To establish the pressure that gives InTe (rock salt) a volume per atom of 29.34 Å³, within 0.10 Å³, a series of PBE+D3 calculations is run in CP2K. Calculations are available only at 0, 1, 2, 3 and 4 GPa.

At 0 GPa, the starting point, the calculation gives 30.58 Å³. So far the result is too high. It is known that pressure lowers the volume per atom. The search therefore moves to 1 GPa, and the result there is 29.92 Å³.

On a linear estimate from the last two points, the target would be met at about 1.9 GPa. A run at 2 GPa, the nearest setting available, gives 29.34 Å³. The result meets the target of 29.34 Å³ within the tolerance, so the search stops after three runs.

All runs are listed in the following table in the order of their execution.

```json
[
  {"pressure (GPa)": 0, "volume per atom (Å³)": 30.58},
  {"pressure (GPa)": 1, "volume per atom (Å³)": 29.92},
  {"pressure (GPa)": 2, "volume per atom (Å³)": 29.34}
]
```